At which biaxial strain in the (001) plane does the minimum direct gap of CaF2 (fluorite) come to 9.859 eV, to within 0.005 eV? This is answered here by HSE06 calculations using VASP 6.6.1. The crystal structures were relaxed beforehand with PBEsol. Calculations are available only at the settings -3, -2, -1 and 0 %.

A first calculation is made at 0 %, with the result 9.762 eV. At the outermost setting used in the first run, the value came out too low, which leaves only the settings on one side. Of these, -1 % is taken next and gives 9.812 eV. A straight line through the last two runs reaches the target at about -1.9 %. The nearest available setting, -2 %, gives 9.846 eV. The result moved toward the target without reaching it. Continuing to -3 % gives 9.860 eV. The target of 9.859 eV is thus reached within the tolerance, and the search ends here. The exact target, 9.859 eV, corresponds to about -2.93 % when the runs are interpolated.